# Target magnetocrystalline anisotropy energy for Fe (bcc) and the thickness of a film with (110) faces that gets there

The question is at what thickness of a film with (110) faces the magnetocrystalline anisotropy energy of Fe (bcc) reaches 0.0670 meV/atom, to within 0.0040 meV/atom. It is answered by calculations with PBEsol in the unnamed plane-wave code. Only 5.9, 7.9, 9.9 and 11.8 Å are on offer as run settings.

First run at 7.9 Å: 0.1431 meV/atom. Too high so far. A second run at 11.8 Å is needed to see which way to move. Result: 0.0655 meV/atom. That is within the tolerance of the target, so the search stops here after two runs.